Finding the biaxial strain in the (001) plane that gives MgO (rock salt) its target lattice thermal conductivity at 300 K

This search fixes the biaxial strain in the (001) plane for which MgO (rock salt) reaches a lattice thermal conductivity at 300 K of 39.7 W/(m K), give or take 1.0 W/(m K). Calculations: PBEsol, VASP 6.6.1. The setup allows runs at -2.4, -1.2, 0, +1.2 and +2.4 % and at no other settings.

The run at 0 % gives 56.2 W/(m K).

Above target, direction unknown. Second run at +2.4 %: 39.5 W/(m K). This is within the tolerance, so the search stops here.